Which of 11 crystals that contain sulfur has a density of 3.7 g/cm³, within 0.1 g/cm³? Density is calculated for one candidate at a time with PBE in VASP. The following table lists the known mean atomic mass of each candidate.

```
candidate	structure	mean atomic mass (u)
PtSeS4	I422	67.0
MgTl2S2	I4/mmm	99.4
BeTeS4	I-42m	44.1
NaTlS2	P-4m2	72.9
BeCd2S3	P-4m2	55.0
MgAlPS4	I-4	30.1
SbS	P4/mmm	76.9
InReS4	F-43m	71.5
SbS	rock salt	76.9
Si3S2	P-6m2	29.7
ZrS	CsCl type	61.6
```

Trend used for selection, valid for crystals that contain sulfur: a higher mean atomic mass usually goes with a higher density, according to earlier results.

For NaTlS2, the first candidate, the calculation gives 4.2 g/cm³. The result exceeds the target. The next choice, PtSeS4, has a lower mean atomic mass of 67.0 u and gives 6.1 g/cm³. With PtSeS4, the search moved away from the target, showing that mean atomic mass is not all that counts. Since the value is above the target, MgAlPS4 is chosen for its lower mean atomic mass (30.1 u). Result: 2.2 g/cm³. A straight line through the last two results puts the target at a mean atomic mass of about 44.3 u. Of the candidates left, BeTeS4 comes nearest, at 44.1 u, and it gives 3.6 g/cm³. The result matches 3.7 g/cm³, so this crystal is the one sought. The search ends after four runs.